We searched for the biaxial strain in the (0001) plane that brings the elastic constant C33 of GaInN2 (P3m1) to 266 GPa within 3 GPa, using PBEsol in Quantum ESPRESSO. Runs are available only at -1.2, 0, +1.2 and +2.4 %.

Starting at 0 %, we obtain 309 GPa. Since the value is too high and one run leaves the direction open, we test +2.4 % and get 266 GPa. The result is within tolerance, which ends the search after two runs.